The mean nearest-neighbour distance of MgCd5S6 (P31m) depends on the strain along [0001] under uniaxial stress. The setting at which it reaches 2.507 Å, within 0.001 Å, is located here by calculations with r2SCAN in VASP. It should be understood that results can be obtained solely at 0, +1, +2 and +3 %.

A first calculation at 0 % yields 2.504 Å. The value obtained so far is too low. Since stretching a crystal usually moves its atoms apart, the next run is made at +2 %, which gives 2.510 Å. According to a straight line through the last two points, the target lies at about +1.0 %. Of the available settings, +1 % is nearest. It yields 2.507 Å. This result agrees with the target of 2.507 Å within the tolerance, and the search ends after three runs.

All runs discussed in this entry are summarised in the table below, in chronological order.

```
strain (%)	mean nearest-neighbour distance (Å)
0	2.504
2	2.510
1	2.507
```